Calculations with MACE-MPA-0 in MACE, one candidate at a time, are used to find which of 12 crystals of space group Cm that contain phosphorus has a maximum zone-centre phonon frequency without LO shift of 318.2 cm⁻¹, allowing 20.0 cm⁻¹.

The following table gives the known mean atomic mass for every candidate.

| candidate | mean atomic mass (u) |
|---|---|
| TaBi2PO8 | 63.2 |
| In6PN5 | 65.8 |
| Ga3SbAsPN2 | 58.1 |
| Al5GaP3N3 | 28.3 |
| GaIn4Sb4P | 104.7 |
| Ga6PN5 | 43.3 |
| Al6PN5 | 21.9 |
| ScBP2 | 29.4 |
| Al4As3P | 45.5 |
| B6PN5 | 13.8 |
| Al3AsPN | 33.5 |
| V5P4Br4 | 53.7 |

The choice is guided by a trend seen in earlier results for crystals of space group Cm that contain phosphorus: those with a higher mean atomic mass mostly have a lower maximum zone-centre phonon frequency without LO shift.

The calculation begins with Al5GaP3N3 and returns 603.6 cm⁻¹. Being too high, the result points towards a higher mean atomic mass, so TaBi2PO8 is tried next. Its mean atomic mass is 63.2 u, and it yields 887.3 cm⁻¹. Contrary to the rule of thumb, TaBi2PO8 lands further from the target, a reminder that the mean atomic mass does not tell the whole story. The search continues from here. Since the value is above the target, the search moves to a crystal with a higher mean atomic mass, namely GaIn4Sb4P (104.7 u), which gives 308.9 cm⁻¹. This result is close enough to the target of 318.2 cm⁻¹, which makes this crystal the one sought.